For Al2Au2C3 (R3m), the question is what pressure gives a mean nearest-neighbour distance of 2.0079 Å, within 0.0008 Å. Runs at different settings were calculated in UPET with PET-OMat-S. It should be kept in mind that runs are possible only at 0, 1.5, 3 and 4.5 GPa.

At 1.5 GPa, the first calculation gives 2.0129 Å. The current result is too high. From physics it is known that pressure usually brings the atoms closer together. Following this, the next run used 4.5 GPa and gave 2.0025 Å. A linear estimate from the last two runs gives about 2.9 GPa. The next run is therefore made at 3 GPa, the nearest available setting, and gives 2.0076 Å. This is within the tolerance of the target, so the search ends here.